Target: volume per atom of Y2Zn4CoPb4 (Pmm2) equal to 22.664 Å³, within 0.040 Å³. The biaxial strain in the (010) plane needed is found from PBE calculations in VASP. No settings other than -1, 0, +1 and +2 % can be run.

Run 1, at 0 %: 22.405 Å³.

The value so far is too low. Since stretching a crystal usually gives it more volume, the next setting was taken on the side this indicates: +1 %, which gave 22.657 Å³. This is within the tolerance, and the search ends.